For ScInO3 (R-3), the biaxial strain in the (0001) plane is varied until the density comes to 5.310 g/cm³, within 0.006 g/cm³. The calculations use PBEsol in GPAW. The available settings are -1, -0.5, 0, +0.5 and +1 %, and runs at any other setting are not possible.

The first run, at −1 %, gives 5.374 g/cm³. Value too high. The correction follows from the fact that stretching a crystal usually lowers its density, so −0.5 % is run next and gives 5.342 g/cm³. From the last two runs, a linear estimate gives roughly 0.00 %. The closest setting that can be used is 0 %. It yields 5.310 g/cm³. That meets the target of 5.310 g/cm³. Search complete.